The task is to identify which of 15 crystals of space group Im-3m reaches a formation energy of -2.688 eV/atom within 0.100 eV/atom. Calculations with PBE+U in VASP 6.6.1 treat one candidate at a time. For each candidate, the volume per atom is known from earlier calculations and is given below.

```
candidate	volume per atom (Å³)
Gd4Ga12Ni	19.0
Gd3Ga2Pt6	20.0
Eu4Ga12Pd	20.9
Sr4V3RuO12	12.0
Gd4Ru7Ge6	17.6
Gd4Ga6In6Ni	21.9
Fe3SbF12	16.4
Mn3NF12	14.0
Gd4Ga12Ir	19.3
Ni3AsF12	14.4
Eu3Zn6Ge2	21.4
K4Mn3ZnF12	15.1
Rb4Mn3ZnF12	15.7
Na4Mn3ZnF12	14.4
K4MgMn3F12	14.9
```

Earlier results for crystals of space group Im-3m show that those with a larger volume per atom mostly have a higher formation energy. This guides the choice of candidates. The first candidate is Ni3AsF12, with a formation energy of -2.195 eV/atom. To bring the value down, the next candidate is Mn3NF12, with a smaller volume per atom of 14.0 Å³. Its result is -1.979 eV/atom. The result for Mn3NF12 moved away from the target, against the rule of thumb, so the volume per atom does not account for everything. The search continues. To bring the value down, the next candidate is Sr4V3RuO12, with a smaller volume per atom of 12.0 Å³. Its result is -2.745 eV/atom. This crystal fulfils the condition, which concludes the search.